Calculations with BEEF-vdW in VASP 6.6.1 were used to establish the biaxial strain in the (100) plane at which AlAgS2 (I-42d) attained an in-plane stress of −0.959 GPa, with a tolerance of 0.100 GPa. The grid of settings comprised -2, -1, +1 and +2 % only.

The first run, at +1 %, gave 0.625 GPa. Because more stretching needs more tensile stress, and the result up to that point was too high, −1 % was chosen next. It gave −0.642 GPa. The change was in the right direction but insufficient. Continuing to −2 % gave −1.298 GPa. No setting met the tolerance. The target of −0.959 GPa lay between the results for −2 % and −1 %, which are neighbouring settings, but neither result was close enough. The closer one was −1 %, with −0.642 GPa. Linear interpolation between the two results placed the target at about −1.5 %.